At what biaxial strain in the (111) plane does the in-plane stress of YbInAu2 (Heusler) reach 2.2 GPa, within 0.2 GPa? Calculations with PBEsol in VASP 6.6.1 answer the question. Runs were possible at a fixed set of values, namely -1.5, -0.75, +0.75 and +1.5 %.

The first run, at -1.5 %, gives -2.4 GPa. The value stands too low at this point. Because more stretching needs more tensile stress, the right move is clear. The search goes to -0.75 %. There it finds -1.2 GPa. A straight line through the last two runs reaches the target at about +1.38 %. The nearest available setting is +1.5 %, which gives 2.2 GPa. That counts as a match for 2.2 GPa. The search stops after three runs.